We want to find the pressure at which BN (P6_3/mmc) has a band gap of 4.760 eV, within 0.020 eV. The runs are done with G0W0@PBE, using ABINIT 10.8.3. The crystal structures were relaxed beforehand with rev-vdW-DF2. We should keep in mind that runs can only be made at the following settings: 0, 0.5, 1 and 2 GPa.

At 0 GPa, the starting point, the result is 4.918 eV.
With the first run at one end of the range and its value too high, there is only one direction left to search. 1 GPa comes next and yields 4.749 eV.
That lies within the tolerance of the target, so the search ends here.